At which pressure does the volume per atom of SrTiO3 (P4mm) reach 11.128 Å³, within 0.060 Å³? This is answered with PET-OMat-S calculations in UPET. Only the following settings can be run: 0, 5, 10, 15 and 20 GPa.

Run 1 is at 15 GPa. It gives 11.367 Å³. The value so far is too high. Since pressure lowers the volume per atom, the next setting should lie on the side that corrects this, so the next run uses 20 GPa. It gives 11.135 Å³. Since this lies within the tolerance, the setting is accepted and the search ends.